Finding the right strain along [001] under uniaxial stress for a target mean nearest-neighbour distance of Sr3V2O7 (I4/mmm)

The question here: at what strain along [001] under uniaxial stress does the mean nearest-neighbour distance of Sr3V2O7 (I4/mmm) reach 2.067 Å, within 0.002 Å? We answer it with PBEsol calculations in SIESTA 5.4.2. Only the settings -2, -1, 0, +1 and +2 % can actually be computed here.

Starting at -2 %, we obtain 2.058 Å.

We are too low at the moment. Recall that stretching a crystal usually moves its atoms apart. Following that, we try -1 % next, which gives 2.068 Å.

This is within the tolerance, and no further runs are needed.